## Matching a wanted minimum direct gap across crystals of space group C2

Sought among 13 crystals of space group C2: a minimum direct gap of 4.4 eV, within 0.2 eV. Candidates are calculated one at a time with PBE in VASP 6.6.1. Known formation energies of the candidates, taken from earlier calculations, are listed below.

```json
[
  {"candidate": "AlInHgSe2S2", "formation energy (eV/atom)": -0.601},
  {"candidate": "Sb2AsPO8", "formation energy (eV/atom)": -1.538},
  {"candidate": "YScSi2O7", "formation energy (eV/atom)": -3.214},
  {"candidate": "LaB3O6", "formation energy (eV/atom)": -2.754},
  {"candidate": "Al2B3P5", "formation energy (eV/atom)": -0.327},
  {"candidate": "Ge4Se5S3", "formation energy (eV/atom)": -0.273},
  {"candidate": "Zr6TiGeO16", "formation energy (eV/atom)": -3.165},
  {"candidate": "Si3Ge2O10", "formation energy (eV/atom)": -2.300},
  {"candidate": "AlInHgTe2Se2", "formation energy (eV/atom)": -0.452},
  {"candidate": "Si3Pb2C5", "formation energy (eV/atom)": 0.486},
  {"candidate": "TeSe5", "formation energy (eV/atom)": -0.002},
  {"candidate": "AlInHgSe2O2", "formation energy (eV/atom)": -1.049},
  {"candidate": "TiSi2O6", "formation energy (eV/atom)": -2.866}
]
```

Earlier results for crystals of space group C2 show that a higher formation energy mostly goes with a smaller minimum direct gap. This guides the choice of candidates. The first candidate, Si3Pb2C5, gives 2.0 eV. Below the target, so a lower formation energy is tried next. Sb2AsPO8, at -1.538 eV/atom, gives 3.6 eV. A straight line through the last two results gives a formation energy of about -2.550 eV/atom. The nearest candidate left, LaB3O6 with -2.754 eV/atom, gives 4.9 eV. Linear estimate for formation energy: about -2.286 eV/atom. Next Si3Ge2O10, the nearest remaining at -2.300 eV/atom: 4.4 eV. This crystal is the one looked for, and the search ends here.